The question here is which of the 10 crystals that contain lead comes to a minimum direct gap of 1.286 eV, to within 0.080 eV. Calculations are done one candidate at a time, with SCAN in GPAW 26.7.0. All structures were relaxed with r2SCAN in an earlier step, and were not relaxed again for these calculations. The table below gives the known mean atomic mass for every candidate.

| candidate | structure | mean atomic mass (u) |
|---|---|---|
| PbSe | P6_3/mmc | 143.09 |
| CdPbSeS | P3m1 | 107.66 |
| BaZr2PbO6 | Amm2 | 62.30 |
| HfTiPb2O6 | Fm-3m | 73.68 |
| ZrSnPb2O6 | Amm2 | 72.03 |
| ZnPb3SeS3 | Pm | 107.77 |
| SnPbO3 | cubic perovskite | 74.78 |
| TiSnPb2O6 | Fm-3m | 67.70 |
| KPb2Br5 | I4/mcm | 106.63 |
| PbZrO3 | cubic perovskite | 69.28 |

Earlier results for crystals that contain lead show that those with a higher mean atomic mass mostly have a smaller minimum direct gap, and this guided the choice of candidates. First candidate: PbZrO3, 2.721 eV. As the result exceeds the target, the next candidate has a higher mean atomic mass. ZnPb3SeS3 (107.77 u) yields 1.665 eV. With the result too high, the next choice is PbSe, which has a higher mean atomic mass (143.09 u). The calculation gives 1.334 eV. The search ends with this crystal, whose result is within the tolerance.